At which strain along [100] under uniaxial stress does the uniaxial stress of Al2GaB3N6 (Cm) reach −11.402 GPa, within 1.000 GPa? Calculations with SevenNet-0+D3(BJ) in SevenNet answer this. Calculations are available only at -3, -1.5, +1.5 and +3 %.

The search starts at +1.5 %. This gives 5.166 GPa. The last result was too high. In general, more stretching needs more tensile stress. This led to −3 % as the next setting, with a result of −12.008 GPa.

The result lies within the tolerance. No further runs were needed. Interpolating between the runs, exactly −11.402 GPa corresponds to about −2.84 %.